Which of these 8 crystals of two elements comes to a maximum zone-centre phonon frequency without LO shift of 314 cm⁻¹ within 10 cm⁻¹? Candidates are taken one at a time, with SevenNet-0 calculations in SevenNet. Values of volume per atom already calculated for the candidates:

| candidate | volume per atom (Å³) |
|---|---|
| NiRu5 (P-6m2) | 13.31 |
| FeCo (CsCl type) | 11.53 |
| TiC (rock salt) | 10.18 |
| HfCo (CsCl type) | 15.70 |
| SiC (R-3m) | 10.69 |
| ThPt3 (Cu3Au type) | 19.07 |
| FeF2 (rutile) | 12.79 |
| Zr3Au (Pm-3n) | 21.16 |

Earlier results for crystals of two elements show that those with a larger volume per atom mostly have a lower maximum zone-centre phonon frequency without LO shift, which guides the choice here.

1. The calculation for TiC, the first candidate, gives 358 cm⁻¹.
2. Too high. Moving to a larger volume per atom, we try SiC (10.69 Å³), which gives 998 cm⁻¹.
3. SiC went the wrong way, contrary to the rule of thumb. Clearly volume per atom does not settle the matter on its own, and we carry on. As the result is above the target, the next candidate should have a larger volume per atom. ThPt3, at 19.07 Å³, comes out at 127 cm⁻¹.
4. The value falls short, so we pick NiRu5, with a smaller volume per atom of 13.31 Å³. Result: 310 cm⁻¹.

That matches the target of 314 cm⁻¹. Search closed after four runs.